### Pressure needed for a chosen mean nearest-neighbour distance in Si3Ge4Sn2C (P3m1)

We look for the pressure at which Si3Ge4Sn2C (P3m1) has a mean nearest-neighbour distance of 2.3423 Å, within 0.0030 Å. The runs use PBE in GPAW. Calculations exist for 0, 2, 4 and 8 GPa and for no other settings.

Starting at 0 GPa yields 2.3597 Å.

Because pressure usually brings the atoms closer together, a result that is too high calls for a move toward 4 GPa. That run gives 2.3236 Å.

A linear estimate from the last two runs points to about 1.9 GPa. We run the nearest setting, 2 GPa, and get 2.3407 Å.

This lies within the tolerance of the target. The search took three runs.